**Screening films that contain carbon for a given surface energy**

Using VASP with PBEsol, we calculate the surface energy of 16 films that contain carbon one at a time until one comes within 0.10 J/m² of 1.69 J/m². Earlier calculations give the mean nearest-neighbour distance of each candidate, as listed below.

```
candidate         crystal structure    film  mean nearest-neighbour distance (Å)
Ti2Ta2Nb2C3(001)               C2/m   7.2 Å                                 2.11
B2CS(11-20)                     R3m   7.2 Å                                 1.64
ZrNbCN(11-20)                   R3m   6.4 Å                                 2.11
Si2CSO(010)                      Cc   9.3 Å                                 1.77
Hf4CN(100)                     Cmmm   3.8 Å                                 2.18
VInC2(11-20)                    R3m  10.2 Å                                 1.92
ZrHf2C3(10-10)                P-3m1   5.7 Å                                 2.13
HfNb2CN2(10-10)               P-3m1   5.5 Å                                 2.03
CeNi2B2C(100)                I4/mmm   3.6 Å                                 1.81
CO2(001)                   P4_12_12   4.2 Å                                 1.29
Ti2Mo2CN(100)                 I-4m2   6.3 Å                                 2.00
ZrNb2CN2(001)                I4/mmm  20.0 Å                                 2.17
ZrTiCN(110)                  P4/mmm   6.7 Å                                 2.15
Nb2CN(010)                     Pmmn   6.6 Å                                 2.13
RbC2N3(100)                    Pbcm   8.6 Å                                 1.49
Ta2AlC(11-20)                  R-3m   7.7 Å                                 2.29
```

For films that contain carbon, a larger mean nearest-neighbour distance has mostly gone along with a higher surface energy in earlier results. That trend guides which candidate to try. Our first calculation, for Si2CSO(010), yields 1.13 J/m². That is too low, so we turn to a crystal with a larger mean nearest-neighbour distance: VInC2(11-20), whose mean nearest-neighbour distance is 1.92 Å. It gives 1.65 J/m². So this crystal is the one sought, found in two runs.